## Searching point defects in crystals that contain selenium for a target change in volume per atom

The aim is to find, among 12 point defects in crystals that contain selenium, one whose change in volume per atom is 0.531 % to within 0.100 %. Each candidate is calculated in turn with PET-MAD-S 1.6+D3(BJ), using UPET 0.3.1.

For each candidate, the distance to the site's neighbours from earlier calculations is as follows.

```
candidate,crystal structure,defect,mean distance to neighbours (Å)
ZnSe,I-4m2,"P-doped, −1% biaxial strain in the (001) plane, cell of 32 atoms",2.29
ZrSeS,C2/m,"Br-doped, cell of 36 atoms",2.84
Sn3SeS5,Cm,6.67% As,2.67
Mo4SeS7,Cm,12.5% Cr,2.33
Bi2Te2Se,P2/m,12.5% I,3.34
MgCd4Te2Se3,Cm,"Ga-doped, cell of 30 atoms",2.51
WTeSe,Cm,"Nb-doped, cell of 24 atoms",2.72
CdHgSeS,R3m,"Sb-doped, −3% biaxial strain in the (0001) plane, cell of 28 atoms",2.69
HfSnSeS3,P3m1,"Cl-doped, cell of 24 atoms",2.66
WMoSe2S2,R3m,"Sb-doped, cell of 24 atoms",2.74
Bi2TeSe,P3m1,5.56% Sn,3.24
GaInSe2,R3m,"Te-doped, cell of 28 atoms",2.78
```

Among point defects in crystals that contain selenium, a larger distance to the site's neighbours has mostly gone with a larger change in volume per atom in earlier results. We use that to guide the choice. The search begins with Sb-doped CdHgSeS. Its change in volume per atom is 2.300 %. Being too high, this points towards a smaller distance to the site's neighbours. The candidate P-doped ZnSe, with a distance to the site's neighbours of 2.29 Å, gives -0.393 %. From a straight line through the last two results, the target lies at a distance to the site's neighbours of about 2.43 Å. The best match left is Ga-doped MgCd4Te2Se3, with 2.51 Å, and it gives -1.063 %. The step to Ga-doped MgCd4Te2Se3 went against expectations and away from the target. The distance to the site's neighbours alone does not decide the outcome, and we continue from here. Since the result lies below the target, a crystal with a larger distance to the site's neighbours is taken next: Sn3SeS5 with 6.67% As, at 2.67 Å, which gives 0.580 %. So this is the one, and no further candidates need checking.